**The mean nearest-neighbour distance of Cr2HgS4 (spinel) as a function of strain along [110] under uniaxial stress, and where it hits the target**

We look for the strain along [110] under uniaxial stress that brings the mean nearest-neighbour distance of Cr2HgS4 (spinel) to 2.4301 Å, within 0.0006 Å, calculating each setting with PET-OMat-S in UPET 0.3.1. We can only run the calculations at -3, -2, -1 and 0 %.

The search opens with a run at −3 %, which gives 2.4266 Å.

So far the result is too low. We know that stretching a crystal usually moves its atoms apart, so the next run uses −2 %. It gives 2.4301 Å.

That is within the tolerance, and the search ends after two runs.